Our aim is a crystal with a minimum direct gap of 3.586 eV, within 0.200 eV, among 12 crystals that contain hafnium. We calculate candidates one after the other with vdW-DF-cx in SIESTA.

The table shows the volume per atom of every candidate, taken from earlier calculations.

| candidate | structure | volume per atom (Å³) |
|---|---|---|
| Hf2SeS3 | Cm | 22.01 |
| Rb2Hf2Au2PN3 | Fmm2 | 24.78 |
| Zr2HfO6 | I4/mmm | 10.90 |
| Hf3N4 | Fd-3m | 13.13 |
| HfO2 | I4_1/amd | 13.99 |
| HfWO5 | I4mm | 19.20 |
| HfO2 | rutile | 12.50 |
| Hf2TiS6 | P-3m1 | 20.64 |
| ZrHfO4 | Cmmm | 12.66 |
| ZrHf3O8 | I-42m | 11.09 |
| HfPtS4 | P2/m | 19.93 |
| HfTi2Pb3O9 | P-3m1 | 12.82 |

Earlier results for crystals that contain hafnium show that those with a larger volume per atom mostly have a smaller minimum direct gap, and this guides the choice.

The search begins with Hf2SeS3. Its minimum direct gap is 0.417 eV.

The result is too low, so we move to a crystal with a smaller volume per atom: HfO2 (rutile), with 12.50 Å³. It gives 3.826 eV.

The linear estimate through the last two points is a volume per atom of 13.17 Å³. The nearest candidate still open is Hf3N4, with 13.13 Å³. The result is 0.992 eV.

The last value lies below the target, so the next candidate needs a smaller volume per atom. We choose ZrHfO4 (12.66 Å³), which gives 3.528 eV.

This crystal meets the criterion, and the search closes.